At what biaxial strain in the (10-10) plane is the maximum zone-centre phonon frequency without LO shift of InN (wurtzite) equal to 551.1 cm⁻¹, within 1.0 cm⁻¹? We answer with PBEsol runs in VASP. The available settings are limited to 0, +1, +2 and +3 %.

Start at 0 %: the result is 560.4 cm⁻¹. Result of the first run: too high, at the end of the range. Hence the search continues on the one remaining side, with +2 %, which gives 542.9 cm⁻¹.

A straight line through the last two runs reaches the target at about +1.1 %. The nearest available setting is +1 %, which gives 551.8 cm⁻¹. This is within the tolerance, and the search stops here, after three runs.

The following table summarizes every run described above, in order.

```
strain (%),"max. phonon at Γ, no LO shift (cm⁻¹)"
0,560.4
2,542.9
1,551.8
```